The band gap of Mg3BN3 (P4/mmm) as a function of thickness of a film with (110) faces

Calculations with HSE06 in VASP serve to find the thickness of a film with (110) faces that brings the band gap of Mg3BN3 (P4/mmm) to 1.61 eV, to within 0.01 eV. Calculations are available only at 4.4, 6.5, 8.7 and 10.9 Å, so the answer must be chosen from these settings.

Starting at 10.9 Å gives 1.50 eV.

The value from the first run, made at a limiting setting, falls below the target. The search therefore continues on the only side left, where 8.7 Å gives 1.61 eV.

The target of 1.61 eV is thereby reached within the tolerance, after two runs in total.